Using r2SCAN in VASP, we determine at which biaxial strain in the (100) plane the mean nearest-neighbour distance of Ni8Si7Ge (Pm) comes to 2.2664 Å, within 0.0006 Å. The data set covers the settings -3, -1.5, 0, +1.5 and +3 % and no others.

Run one is made at 0 %. It gives 2.2727 Å. The value so far is too high. Since stretching a crystal usually moves its atoms apart, the next setting to try is −3 %, which gives 2.2667 Å. Since this lies within the tolerance, the search is finished.